Which of 12 crystals that contain tin has an effective hole mass of 0.65 mₑ, within 0.04 mₑ? We calculate the effective hole mass for one candidate at a time, with r2SCAN+rVV10 in VASP 6.6.1. Earlier calculations supply one number per candidate: its minimum direct gap. The table gives these numbers.

```
candidate           minimum direct gap (eV)
Ge2Sn2Te3Se (Pm)                        0.7
Ge4SnTe4Se (R3m)                        0.7
TiSnPb2O6 (P4/mmm)                      2.2
PtSn2Se3S3 (Cm)                         1.4
Sn4TeSeS2 (Pm)                          0.9
SnI2 (Pnma)                             2.2
CdSnO2 (P4/nmm)                         1.3
SnPb3O4 (I4mm)                          2.1
Sn4Te2SeS (Pm)                          0.5
SnAsBr (P3m1)                           1.1
SnSe2 (CdI2 type)                       1.5
SnPS3 (Pc)                              2.3
```

Among crystals that contain tin, a larger minimum direct gap mostly goes with a larger effective hole mass, according to earlier results. The search uses this to pick the next candidate.

1. The first candidate is Ge2Sn2Te3Se. Its effective hole mass comes out at 0.33 mₑ.
2. To bring the value up, we need a larger minimum direct gap. Sn4TeSeS2 has 0.9 eV and gives 0.39 mₑ.
3. That falls short. Next is CdSnO2, whose minimum direct gap is larger at 1.3 eV. The calculation yields 0.62 mₑ.

That is close enough to 0.65 mₑ. The search among the crystals ends here.